## Locating the biaxial strain in the (10-10) plane at which GaIn2AsP2 (P3m1) attains a required volume per atom

The aim here is to find the biaxial strain in the (10-10) plane for which GaIn2AsP2 (P3m1) has a volume per atom of 25.6 Å³, to within 0.1 Å³. Calculations were carried out with tblite at the GFN1-xTB level. Runs are available at 0, +1, +2 and +3 % and at no other settings.

The initial setting of 0 % results in 25.1 Å³. The current value is too low. As stretching a crystal usually gives it more volume, the appropriate next setting is +2 %, and this yields 25.6 Å³. As this falls within the tolerance, the search stops, having taken two runs in total.